Among 13 crystals of space group C2/m that contain phosphorus, a crystal with a density within 0.10 g/cm³ of 8.61 g/cm³ is sought. Each candidate is calculated in turn with PET-OMAD-S, using UPET 0.3.1. The known mean atomic mass of the candidates is as follows.

| candidate | mean atomic mass (u) |
|---|---|
| CaP3 | 33 |
| SrCaZn4P4 | 51 |
| Ba3SrLi4P4 | 54 |
| Ag2SbPS4 | 62 |
| Sb2PS2 | 68 |
| TaP2 | 81 |
| NbP2 | 52 |
| SrCaCd4P4 | 70 |
| VPO5 | 23 |
| NbAsP | 66 |
| CaAsP2 | 44 |
| Sc5PN4 | 31 |
| GaInP2 | 62 |

The choice is guided by earlier results for crystals of space group C2/m that contain phosphorus, in which a higher mean atomic mass mostly coincides with a higher density.

1. For the first candidate, CaAsP2, the density comes out as 3.62 g/cm³.
2. The result falls short of the target. The next candidate therefore has a higher mean atomic mass: TaP2 (81 u), which gives 8.64 g/cm³.

This crystal meets the target of 8.61 g/cm³ within the tolerance, and the search stops.